Cu2O (Pn-3m): thickness of a film with (111) faces required for a given ionisation energy

Task: find the thickness of a film with (111) faces at which the ionisation energy of Cu2O (Pn-3m) reaches 4.895 eV, within 0.010 eV. Calculations use PBE in CP2K 2026.2. Only 5, 7.5, 10 and 12.5 Å are available as settings for the runs.

Starting at 12.5 Å, the result is 4.825 eV. Setting 10 Å was chosen next. The first run, at the end of the available range, had given a value below the target, which leaves only settings on one side. The run with 10 Å gives 4.898 eV. The search ends here, since the result is close enough to the target. Total: two runs.